# Target band gap within crystals that contain hafnium: candidate search

Which of 10 crystals that contain hafnium has a band gap of 4.656 eV, within 0.200 eV? Candidates are calculated one after another with LAK in VASP. Relaxation of the crystal structures had been carried out with r2SCAN in advance.

For each candidate, the known mean atomic mass is given in the following table.

```
candidate   structure  mean atomic mass (u)
HfSi2GeO8      P222_1                 36.27
Hf3SnO8          P2/m                 65.18
NaLaZrHfO6      F-43m                 52.76
Sr2HfTiO6      P4/mmm                 49.76
ZrHf2TiO8       P-42m                 52.01
ZrHfTiN3         P2/m                 59.93
HfSnCO            R3m                 81.30
HfTiSi3Ge          C2                 63.87
KScHf2O6         Amm2                 53.70
HfTiIr2Si4         Pm                 90.39
```

The choice is guided by a trend seen in earlier results for crystals that contain hafnium: as the mean atomic mass rises, the band gap mostly falls. The search starts with HfTiSi3Ge, for which 0.000 eV is obtained. Since the value is too low, HfSi2GeO8 is calculated next for its lower mean atomic mass of 36.27 u. The result is 4.549 eV. With two runs made in total, this crystal is identified as the one sought.